Question: at what biaxial strain in the (100) plane does the density of CoNi3Pt2 (Cm) reach 13.29 g/cm³, within 0.01 g/cm³? I answered this with MACE-MPA-0 calculations in MACE. The setting can only take the values 0, +0.8, +1.6 and +2.4 %.

I began at 0 % and got 13.51 g/cm³.

The last value is too high, and stretching a crystal usually lowers its density. The next setting is therefore +1.6 %, with a result of 13.35 g/cm³.

A straight-line estimate through the last two runs gives about +2.20 %. Running the nearest setting, +2.4 %, yields 13.28 g/cm³.

That is within the tolerance of the target, so the search stops here after three runs.